From 11 crystals that contain indium, a crystal with a formation energy of −0.1308 eV/atom, within 0.0100 eV/atom, was sought. Each candidate was calculated individually with LDA in SIESTA 5.4.2. For each candidate, the mean nearest-neighbour distance was already available from earlier calculations and is listed here.

```
candidate           mean nearest-neighbour distance (Å)
AlIn3As2N2 (C2)                                   2.144
GaIn6As7 (R3)                                     2.561
InBN2 (R3)                                        1.628
In2SbAs (P3m1)                                    2.683
Ga3InSbAs3 (Cm)                                   2.490
YScIn2N4 (Pmm2)                                   2.279
Ga4In2As3P3 (Cm)                                  2.412
Ga2InP3 (P3m1)                                    2.371
LiInCo4Se8 (F-43m)                                2.383
InCdAsTe (R3m)                                    2.632
GaIn2Te4 (P3m1)                                   2.778
```

For crystals that contain indium, previous results indicated that a larger mean nearest-neighbour distance was mostly accompanied by a higher formation energy. This trend was used to choose the next candidate.

The search began with InCdAsTe, which gave −0.2137 eV/atom. As the last result was too low, the search moved to a larger mean nearest-neighbour distance and took In2SbAs (2.683 Å), giving −0.1260 eV/atom. This value agreed with the target of −0.1308 eV/atom within the tolerance, and the crystal was taken as the one sought.